## A target mean nearest-neighbour distance among crystals that contain indium

Our target is a mean nearest-neighbour distance of 2.566 Å, within 0.030 Å, among 10 crystals that contain indium. The mean nearest-neighbour distance is calculated one crystal at a time with BLYP in SIESTA.

For each candidate we already know the mean atomic mass, shown in the table below.

| candidate | structure | mean atomic mass (u) |
|---|---|---|
| Sc2InN3 | P-3m1 | 41.1 |
| Al2GaIn3Cu6O12 | P-31m | 43.4 |
| AlGa2In3Cu6O12 | P-31m | 45.2 |
| InCuF4 | Cmmm | 42.4 |
| Zr2InAu2 | P4/mbm | 138.2 |
| InF3 | ReO3 type | 43.0 |
| ScInN2 | Cm | 46.9 |
| Sc3InB | Pm-3m | 52.1 |
| Lu3InC | Pm-3m | 130.3 |
| AlInCu2F8 | Immm | 35.1 |

Earlier results give a guide for crystals that contain indium: when the mean atomic mass is higher, the mean nearest-neighbour distance is mostly larger as well.

Starting with Zr2InAu2, we get 2.887 Å.

Above the target, so we choose Lu3InC, whose mean atomic mass of 130.3 u is lower, and obtain 2.615 Å.

Too high, so we move to a lower mean atomic mass and try Sc3InB (52.1 u), which gives 2.567 Å.

This is the crystal we were looking for, found after three runs.